Which of these 9 crystals of space group C2/m has a Young's modulus of 28.96 GPa, within 4.00 GPa? We find out by calculating one candidate after another with MACE-MPA-0+D3(BJ) in MACE.

Earlier calculations give the formation energy for each candidate, as follows.

```
candidate,formation energy (eV/atom)
LaAlAg2O4,-2.06
GeSnSe4,-0.30
NaSc2AgO4,-2.72
MgCdCl4,-1.69
LaAlAu2O4,-2.02
LaAlCu2O4,-2.14
Cs2PbSe3,-0.80
Sr4MgZnB4O12,-2.90
LiBiBr4,-1.29
```

For crystals of space group C2/m, earlier results point one way: a higher formation energy mostly comes with a lower Young's modulus. The choice of candidate follows this.

LaAlAg2O4 first. Its Young's modulus is 97.37 GPa.

Above target. Next is Cs2PbSe3, with a higher formation energy of −0.80 eV/atom. Result: 14.91 GPa.

A linear estimate puts the required formation energy at about −1.01 eV/atom. Among the remaining crystals LiBiBr4, at −1.29 eV/atom, is nearest. Its result is 18.07 GPa.

Since that is too low, we pick a crystal with a lower formation energy, namely MgCdCl4 at −1.69 eV/atom. It gives 36.41 GPa.

After four runs, the search ends without a match. The rule behind the search, together with the results, puts the formation energy of the wanted crystal between −1.69 eV/atom and −1.29 eV/atom, and no candidate we have not yet tried lies in that interval. The nearest result was for MgCdCl4, with 36.41 GPa.